TiTaCo8Cu2 (R3m): dependence of the density on strain along [0001] under uniaxial stress

Target: a density of 10.06 g/cm³ (tolerance 0.01 g/cm³) for TiTaCo8Cu2 (R3m), adjusted through the strain along [0001] under uniaxial stress. Method: PBEsol, the unnamed code. Calculations are available only at -3, -2, -1 and 0 %.

The search starts at 0 %, with a result of 9.98 g/cm³. The result is too low. The side of the next step is fixed by the fact that stretching a crystal usually lowers its density, and the run at −1 % gave 10.02 g/cm³. From a straight line through the previous two runs, the target is expected at about −2.0 %. The next run was therefore made at −2 % and gives 10.06 g/cm³. This meets the target within the tolerance, so the search terminates.